Biaxial strain in the (001) plane that gives SiCN2 (Pmn2_1) the wanted minimum direct gap

The goal is a minimum direct gap of 1.93 eV for SiCN2 (Pmn2_1), within 0.03 eV. The setting varied is the biaxial strain in the (001) plane. Calculations use PBEsol in the unnamed code. Calculations are restricted to the settings 0, +1, +2 and +3 %.

The first run is at 0 %. It gives 2.29 eV. The first run used the setting at one end of the range, and its value is too high. Only settings on one side of it remain. The next run uses +2 %. It gives 1.94 eV. The target of 1.93 eV is reached within the tolerance. The search stops after two runs.